At which biaxial strain in its plane does the ionisation energy of MoTe2 (single layer) reach 5.200 eV, within 0.004 eV? We answer this with HSE06 calculations in VASP. The geometries used here come from earlier relaxations with PBEsol. Runs can be performed at -1, -0.5, 0, +0.5 and +1 %, but not at any intermediate setting.

The first calculation, at 0 %, yields 5.219 eV.

The value is above the target. A second run at +0.5 % is needed to find the direction, and gives 5.240 eV.

By a linear estimate the target lies near -0.45 %. The nearest setting we can use is -0.5 %, which gives 5.199 eV.

This lies within the tolerance, which completes the search.

Here is the full list of runs, in the same order as they were made.

```
strain (%)  ionisation energy (eV)
0                            5.219
0.5                          5.240
-0.5                         5.199
```